So, for SeS (P2): which pressure brings its lattice parameter c to 7.05 Å, to within 0.03 Å? We'll work it out with PET-OMat-S+D3(BJ), using UPET 0.3.1. We can only run it at 0, 1.5, 3 and 4.5 GPa, so those are the settings to pick from.

First try: 0 GPa, which gives 7.39 Å.

The value so far is too high, and we know that pressure usually shortens the lattice parameters. That points us to 1.5 GPa, which gives 7.07 Å.

That lands inside the tolerance around the target of 7.05 Å, so we stop.